Calculations with PBEsol in VASP 6.6.1 were used to find the strain along [100] under uniaxial stress that brought the transverse strain of TlPd5As (P4/mmm) to 0.5 %, within 0.1 %. Runs were possible only at -2, -1, +1 and +2 %.

The series began at +1 %, with a result of -0.4 %. Since the value was too low and a crystal that is stretched in one direction usually shrinks across it, the setting was moved to -2 %. That run gave 0.8 %. A linear estimate placed the target at about -1.2 %. The run was made at -1 % instead, as the nearest possible setting, and gave 0.4 %. The result lay within the tolerance, so the search stopped there.